Which of 16 films that contain tellurium has an ionisation energy of 5.712 eV within 0.060 eV? Candidates are calculated one at a time with LAK in VASP. The crystal structures were relaxed beforehand with a different method, r2SCAN.

Known band gaps of the candidates, from earlier calculations, are as follows.

| candidate | crystal structure | film | band gap (eV) |
|---|---|---|---|
| SrSnTe2(001) | – | 13 Å, Sn at the surface | 0.90 |
| GeTe(11-20) | R3m | 4.2 Å | 0.64 |
| Sn4PbTe4Se(100) | I4/mmm | 8.8 Å | 0.63 |
| SnPbTeSe(100) | P4/nmm | 8.8 Å | 0.79 |
| Ge2SnTe2Se(11-20) | P3m1 | 8.4 Å | 0.93 |
| Ge2BiSbTe5(010) | Cm | 12.1 Å | 0.69 |
| MgCd2Te2Se(010) | Cm | 11.2 Å | 2.27 |
| ZnTe(110) | zinc blende | 17.1 Å | 2.21 |
| Ge6TeSe5(010) | Cm | 17.8 Å | 0.85 |
| InBiTe2(11-20) | R-3m | 9.0 Å | 0.36 |
| Cd2TeSe(11-20) | P3m1 | 8.9 Å | 2.01 |
| Rb2TeCl6(111) | Fm-3m | 18.3 Å | 2.93 |
| Zn2BeTeS2(010) | Imm2 | 7.8 Å | 2.06 |
| Pb2TeS(11-20) | R-3m | 8.9 Å | 1.50 |
| SrTe(001) | – | 13 Å, Sr at the surface | 2.38 |
| BeCd4Te3Se2(010) | Cm | 6.5 Å | 2.09 |

Within films that contain tellurium, earlier results link a larger band gap to a higher ionisation energy in most cases. The selection relies on this.

1. Sn4PbTe4Se(100) is calculated first. Its ionisation energy is 4.429 eV.
2. The last value is too low. Moving to a larger band gap, the next candidate is MgCd2Te2Se(010), with 2.27 eV. It gives 5.869 eV.
3. A straight line through the last two results places the target at a band gap of about 2.09 eV. Of the remaining candidates, BeCd4Te3Se2(010) is nearest, at 2.09 eV, and gives 5.717 eV.

The target of 5.712 eV is met by this crystal, and the search stops here.